At what biaxial strain in the (001) plane does the band gap of SnO2 (rutile) come to 0.86 eV (within 0.01 eV)? To find out, we ran LDA calculations in VASP 6.6.1. Runs can only be done at the following settings: 0, +1, +2 and +3 %.

At 0 %, the first calculation gives 1.13 eV.
With the first run at one end of the range and its value too high, the remaining choices all lie on one side. Running +2 % gives 0.94 eV.
The last two runs, joined by a straight line, point to about +2.8 %. So we take +3 %, the closest available setting, which gives 0.86 eV.
This is close enough to the target of 0.86 eV, which ends the search after three runs.